From 10 crystals that contain aluminium, a crystal with a mean nearest-neighbour distance of 1.94 Å, within 0.04 Å, was sought. Each candidate was calculated individually with PBE in GPAW 26.7.0.

For all candidates, the mean atomic mass had been determined previously. The values are listed below.

| candidate | structure | mean atomic mass (u) |
|---|---|---|
| Al2Si | I4/mmm | 27.3 |
| Zr2Al3Tl3 | P-4m2 | 109.6 |
| ScAlN2 | R3m | 25.0 |
| AlAgB4C4 | P2/m | 22.6 |
| AlGa3SbAs3 | R3m | 72.8 |
| AlGa3P3N | R3m | 42.9 |
| BaZrAl2O6 | P4/mmm | 37.9 |
| Y2Al3Fe | R-3m | 52.4 |
| Al2GaN3 | I-4m2 | 27.6 |
| CaAl9Pt2 | P6/mmm | 56.1 |

Among crystals that contain aluminium, earlier results showed that the mean nearest-neighbour distance was mostly larger where the mean atomic mass was higher, and candidates were chosen accordingly.

1. For Al2Si, the first crystal calculated, the result was 2.73 Å.
2. The result was too high, so a crystal with a lower mean atomic mass was chosen next: AlAgB4C4, with a mean atomic mass of 22.6 u. It gave 1.69 Å.
3. The value was below the target. A crystal with a higher mean atomic mass, ScAlN2 at 25.0 u, was calculated next and yielded 1.96 Å.

This value agreed with the target of 1.94 Å within the tolerance, and the crystal was taken as the one sought.